For RbBr (rock salt) I look for the pressure that brings the band gap to 4.50 eV, give or take 0.02 eV, using PW91+SOC in Elk. Structure relaxation was done earlier, with r2SCAN. Runs are possible at 0, 1, 2, 3 and 4 GPa only, so I have to work with those points.

First run at 4 GPa: 4.60 eV. My first run was at one end of the range of settings, and its value came out too high. That leaves only settings on one side, so I ran 2 GPa next. It gives 4.41 eV. A straight line through the last two runs reaches the target at about 2.9 GPa. The nearest available setting is 3 GPa, which gives 4.51 eV. That is inside the tolerance, and I need no further runs.